Calculations with PBE in VASP 6.6.1 are used to find the shear strain between [100] and [001] that gives PtIrSi4 (P4/mmm) a mean nearest-neighbour distance of 2.479 Å, with a tolerance of 0.001 Å. Runs are available at 0, +1.5, +3 and +4.5 % and at no intermediate or further settings.

Starting at 0 %, the calculated value is 2.483 Å. The first run used a setting at one end of the available range, and the result was too high. Only settings on one side are therefore left, and +1.5 % was run next. It gave 2.479 Å. Since this is close enough to 2.479 Å, the search is complete.